This search looks for the strain along [010] under uniaxial stress that gives MnFeNi (Cm) a volume per atom of 11.115 Å³, within 0.010 Å³. All runs use PBE in VASP. The choice is limited to -1.5, -0.75, 0, +0.75 and +1.5 %. Runs at other settings are not possible.

Run 1, at 0 %: 11.007 Å³. Current value: too low. Since stretching a crystal usually gives it more volume, the search moves toward +1.5 %. The run at +1.5 % gives 11.109 Å³. This is close enough. The search is complete after two runs.